At which pressure does the density of B2AsN (P-4m2) reach 4.92 g/cm³, within 0.01 g/cm³? We answer this with calculations using r2SCAN+D4 in VASP. The available settings are 0, 2, 4 and 8 GPa. Values between them cannot be run.

The first setting tried is 8 GPa, which gives 5.01 g/cm³. The next run uses 4 GPa and gives 4.93 g/cm³. This choice follows from two facts: the value so far is too high, and pressure raises the density. This lies within the tolerance around the target, and the search is complete after two runs.